The aim is to find the biaxial strain in the (100) plane at which MnN (I4/mmm) has a mean nearest-neighbour distance of 2.00 Å, within 0.01 Å. The mean nearest-neighbour distance is calculated with PBEsol in the unnamed plane-wave code. The available settings are restricted to -2, -1, 0, +1 and +2 %.

The search starts at 0 %, which gives 2.02 Å.

With the result too high, the search turns to the side indicated by physics: stretching a crystal usually moves its atoms apart. Accordingly, -2 % is run next and returns 1.98 Å.

The last two runs define a straight line that meets the target at about -1.0 %. At -1 %, the nearest setting available, the result is 2.00 Å.

The value is within the tolerance. The search ends.